**Finding the biaxial strain in the (001) plane that gives Si3Ge5 (Cm) a chosen volume per atom**

For Si3Ge5 (Cm), the biaxial strain in the (001) plane is sought at which the volume per atom comes to 21.09 Å³ (within 0.03 Å³). The runs use LDA in CP2K. Only the settings 0, +0.5, +1 and +1.5 % are available for runs.

The search starts at 0 %, which gives 20.87 Å³. +0.5 % is chosen next, because the value is too low and stretching a crystal usually gives it more volume. It gives 21.02 Å³. Right direction, too short a step. Going further, to +1 %, gives 21.17 Å³. No setting meets the target. +0.5 % and +1 % are neighbours whose results bracket 21.09 Å³, but neither lies within the tolerance. The closer is +0.5 %, with 21.02 Å³. A straight line between the two reaches 21.09 Å³ at about +0.73 %.